We want to find the share of S replaced by Te at which Pb4SeS3 (Pmmm) has a density of 7.81 g/cm³, within 0.02 g/cm³. The runs are done with r2SCAN, using VASP. The calculations are limited to a fixed set of settings, namely 0, 33.3, 66.7 and 100 %, and no values in between are available.

The first run, at 0 %, gives 7.61 g/cm³. The first run used a setting at one end of the available range, and its value came out too low. Only settings on one side remain, so the next run uses 66.7 %. It gives 7.82 g/cm³. That lies within the tolerance of the target, so the search ends here.